The aim is to find the strain along [010] under uniaxial stress at which the transverse strain of Si3GeSn2 (Imm2) reaches 0.4 %, within 0.1 %. Calculations with PET-OMat-S in UPET 0.3.1 are used to answer this. Runs can be performed at -2, -1, +1 and +2 %, and at no settings in between.

Starting from +2 %, the first result is -0.4 %. At this point the result is too low. It is known that a crystal that is stretched in one direction usually shrinks across it. This points the search toward -1 %, where the value is 0.2 %. According to a straight line through the previous two runs, the target lies at about -2.0 %. At -2 %, the setting closest to this, the calculation gives 0.5 %. The value is close enough to the target, and the search ends after three runs.